# Pressure needed to reach a target lattice parameter a for Ru (hcp)

Sought here is the pressure that gives Ru (hcp) a lattice parameter a of 2.686 Å within 0.001 Å. The values come from PBEsol in SIESTA 5.4.2. Sampling is restricted to 0, 2.5, 5, 7.5 and 10 GPa, with nothing in between.

First run: 0 GPa, giving 2.693 Å.

The value so far is too high. Since pressure usually shortens the lattice parameters, the next run moves to 2.5 GPa, which gives 2.687 Å.

Target reached: 2.5 GPa gives 2.687 Å, close enough to 2.686 Å, after two runs in all.